Determining the biaxial strain in the (111) plane needed for a given density of Ni (fcc)

Here the aim is to adjust the biaxial strain in the (111) plane until the density of Ni (fcc) comes within 0.01 g/cm³ of 9.09 g/cm³. Each run is a calculation with MACE-MPA-0 in MACE. Only the settings -1.5, -1, -0.5 and 0 % are available for the calculations.

The first run, at 0 %, gives 8.93 g/cm³. Our result is too low, and we use what is known to decide the next step. As stretching a crystal usually lowers its density, the appropriate setting is -1 %. With it we obtain 9.05 g/cm³. If we draw a straight line through the last two runs, it meets the target at roughly -1.33 %. We therefore take the nearest available setting, -1.5 %, and obtain 9.11 g/cm³. At this stage we have tried the neighbouring settings -1.5 % and -1 %. The target of 9.09 g/cm³ lies between their results, but neither falls within the tolerance, so the search stops here. The nearest result belongs to -1.5 % and equals 9.11 g/cm³. A linear estimate places the target at roughly -1.33 %.